**Screening films that contain hafnium for a prescribed minimum direct gap**

The aim is to find, among 12 films that contain hafnium, a crystal whose minimum direct gap equals 0.93 eV to within 0.10 eV. Candidates are evaluated successively by r2SCAN calculations with VASP.

The following table gives the mean nearest-neighbour distance of the candidates, taken from previous calculations.

| candidate | crystal structure | film | mean nearest-neighbour distance (Å) |
|---|---|---|---|
| Zr2HfTiO8(010) | Cmmm | 6.8 Å | 1.951 |
| Zr2HfS6(0001) | P-3m1 | 8.7 Å | 2.565 |
| HfSi2C3(110) | Cmc2_1 | 14.9 Å | 1.902 |
| SrHfSb2(11-20) | R-3m | 4.2 Å | 2.925 |
| ZrHfSe4(010) | P2_1/m | 7.9 Å | 2.552 |
| HfSiO4(100) | P-42_1m | 4.5 Å | 1.682 |
| Sc2HfGeO7(010) | Cm | 13.2 Å | 1.879 |
| HfO2(100) | Pca2_1 | 7.8 Å | 1.987 |
| HfSnS4(110) | Imma | 7.8 Å | 2.437 |
| HfMoN2O2(001) | C2/m | 13.0 Å | 1.879 |
| HfSnO4(001) | P2_1/c | 10.7 Å | 2.009 |
| Hf2N2O(001) | C2/c | 7.2 Å | 2.045 |

As earlier results for films that contain hafnium show, candidates whose mean nearest-neighbour distance is larger usually have a minimum direct gap that is smaller. The search is steered by this trend.

1. We begin with ZrHfSe4(010), for which the minimum direct gap comes out as 1.09 eV.
2. This result is too high, so a crystal with a larger mean nearest-neighbour distance is chosen next: Zr2HfS6(0001), with a mean nearest-neighbour distance of 2.565 Å. It gives 0.98 eV.

This identifies the crystal sought, and no further candidates need to be examined.